On the biaxial strain in the (001) plane required for a prescribed density of CaTiB4C4 (P4/m)

For CaTiB4C4 (P4/m), the biaxial strain in the (001) plane is sought that yields a density of 3.221 g/cm³, with a tolerance of 0.009 g/cm³. Answers are obtained from PET-OMat-S calculations carried out with UPET 0.3.1. Runs could be performed exclusively at -3, -2, -1 and 0 %, and no intermediate settings were considered.

The first run, at 0 %, gives 3.164 g/cm³. The value obtained so far is too low. Since stretching a crystal usually lowers its density, the next run used -2 %, which gave 3.278 g/cm³. The straight line through the preceding two runs meets the target at roughly -1.0 %. At the nearest available setting, -1 %, the result is 3.220 g/cm³. This value lies within the tolerance, and the search therefore ends after three runs.

A summary of all runs, arranged in the order in which they were made, is provided below.

| strain (%) | density (g/cm³) |
|---|---|
| 0 | 3.164 |
| -2 | 3.278 |
| -1 | 3.220 |